Which of these 12 crystals that contain carbon has an effective electron mass of 0.28 mₑ, within 0.02 mₑ? We calculate the effective electron mass for one candidate at a time, using r2SCAN in VASP.

Here is the band gap for each candidate, as found in earlier calculations:

| candidate | structure | band gap (eV) |
|---|---|---|
| Si6GeC5 | P31m | 1.864 |
| Al4SeC2S | I-4 | 1.866 |
| Si4GeC | C222_1 | 0.595 |
| Li2CO3 | P6_3/mmc | 4.864 |
| TiSi2C3 | P6_3mc | 1.370 |
| HfSi4C5 | R3m | 1.424 |
| CdCN2 | R-3m | 2.764 |
| Si5SnC6 | P31m | 2.807 |
| Ag2CO3 | C2/m | 0.736 |
| Hf2CN4 | P-3m1 | 2.818 |
| Be2C | antifluorite | 1.523 |
| YCO | C2/m | 3.441 |

Earlier results for crystals that contain carbon show that those with a larger band gap mostly have a larger effective electron mass. We use this to guide our choice. The first candidate is CdCN2, which gives 0.67 mₑ. The value is above the target. We move to a smaller band gap and pick Ag2CO3, with 0.736 eV, which gives 0.51 mₑ. We are above the target, which points to a smaller band gap. The next candidate is Si4GeC, with a band gap of 0.595 eV, and it gives 0.29 mₑ. That is the crystal we wanted. The search ends here.